We search 16 crystals that contain arsenic for one with a maximum zone-centre phonon frequency without LO shift of 384.83 cm⁻¹, within 10.00 cm⁻¹, and calculate the maximum zone-centre phonon frequency without LO shift with LDA in CP2K 2026.2 for one candidate at a time. The candidates and their bulk moduli, known from earlier calculations, appear in the table.

| candidate | structure | bulk modulus (GPa) |
|---|---|---|
| Al2Ga2SbAs3 | Pm | 69 |
| AlGa2As3 | I-4m2 | 74 |
| Al3AsP2 | Imm2 | 84 |
| Al3As2P | I-4m2 | 79 |
| GaInAs2 | P3m1 | 64 |
| InAs | rock salt | 76 |
| GaAs | zinc blende | 74 |
| Al5As2P3 | I-4m2 | 83 |
| Rb2Ca2SbAs | P4mm | 23 |
| SbAsTeSe2 | R3m | 52 |
| Al4SbAs3 | Pmm2 | 69 |
| In2AsP | I-42d | 65 |
| Ca3AsI3 | Pm-3m | 37 |
| GaTlAsP | Pmm2 | 66 |
| In3As2P | I-4m2 | 63 |
| CsSnAs | P6_3mc | 31 |

Among crystals that contain arsenic, a higher bulk modulus mostly goes with a higher maximum zone-centre phonon frequency without LO shift, according to earlier results. The search uses this to pick candidates.

The first candidate is Ca3AsI3, and its maximum zone-centre phonon frequency without LO shift comes out at 198.73 cm⁻¹. We are below the target and move to a higher bulk modulus: Al2Ga2SbAs3, at 69 GPa, yields 368.28 cm⁻¹. Too low. We therefore turn to AlGa2As3, whose bulk modulus is higher at 74 GPa, and obtain 381.95 cm⁻¹. This crystal meets the criterion, and the search closes.